A search among films that contain arsenic for a crystal with a given ionisation energy

The task is to find, among 10 films that contain arsenic, a crystal with an ionisation energy of 5.34 eV to within 0.03 eV. Each candidate is calculated in turn with r2SCAN in VASP.

The table below gives the mean nearest-neighbour distance of each candidate, taken from earlier calculations.

```
candidate	crystal structure	film	mean nearest-neighbour distance (Å)
In5As4P(100)	I-4m2	4.3 Å	2.56
YAsO4(110)	I4_1/amd	5.0 Å	1.79
Ga2AsP(11-20)	R3m	7.8 Å	2.36
In3SbAs2(100)	I-4m2	6.6 Å	2.68
AlIn2Sb2As(010)	Imm2	19.8 Å	2.63
AgPbAsS3(001)	P2_1/c	3.6 Å	2.39
Ga5As2P3(100)	C2	8.7 Å	2.42
AlGaInAs3(11-20)	P3m1	8.2 Å	2.47
Ga2In3As3P2(11-20)	R3m	4.1 Å	2.44
AlGa2As2P(010)	Imm2	17.8 Å	2.39
```

For films that contain arsenic, earlier results indicate that the ionisation energy is mostly lower where the mean nearest-neighbour distance is larger, and the search made use of this. The first calculation, for YAsO4(110), yields 7.92 eV. With the result too high, the search moves to AlGaInAs3(11-20), whose mean nearest-neighbour distance of 2.47 Å is larger, and obtains 5.35 eV. This is the crystal that was sought, and the search ends here.